This section follows a search through 11 crystals that contain lithium for an effective electron mass of 0.514 mₑ, with a tolerance of 0.010 mₑ, where each candidate was calculated in turn with PBEsol in the unnamed code. Earlier calculations give the minimum direct gap of every candidate, and these values are collected in the following table.

| candidate | structure | minimum direct gap (eV) |
|---|---|---|
| NaLiAl2S4 | C222_1 | 3.42 |
| LiAsO3 | R-3 | 3.99 |
| LiInS2 | I-42d | 2.17 |
| CaLiP | P-62m | 1.28 |
| Li2ClF | P4/mmm | 6.38 |
| Li2GaBO4 | C2/m | 3.63 |
| LiCuS | half-Heusler | 0.95 |
| LiAl2AgSe4 | I-4 | 2.02 |
| LiCuIBr | P3m1 | 1.72 |
| Cs2LiSbI6 | Fm-3m | 2.13 |
| LiInTe2 | I-42d | 1.47 |

For crystals that contain lithium, previous results indicate that the effective electron mass is mostly larger when the minimum direct gap is larger, and the search made use of this.

For Li2ClF, the first candidate, the calculated effective electron mass is 0.538 mₑ.

To bring the value down, the search moves to a smaller minimum direct gap and takes LiAsO3 (3.99 eV), which gives 0.526 mₑ.

A linear estimate from the two latest results places the target near a minimum direct gap of 1.60 eV, so LiCuIBr, whose minimum direct gap of 1.72 eV is the closest among those remaining, is next. It gives 0.215 mₑ.

A linear estimate based on the last two results suggests a minimum direct gap of about 3.90 eV. The nearest remaining candidate is Li2GaBO4, at 3.63 eV, with a result of 0.520 mₑ.

This is the crystal the search was looking for, so no further candidates were examined.